### Biaxial strain in the (100) plane as a handle on the band gap of Ga3AlAs4 (Pmm2)

The question here is which biaxial strain in the (100) plane brings the band gap of Ga3AlAs4 (Pmm2) to 0.35 eV, with a tolerance of 0.02 eV. The runs were done with PBE in GPAW 26.7.0. The set of possible settings is limited to -2, -1, 0, +1 and +2 %.

We start at 0 % and obtain 0.52 eV.

We are above the target and cannot yet tell which way to move, so we run at +1 %. The result is 0.35 eV.

This is within the tolerance, so the search ends here.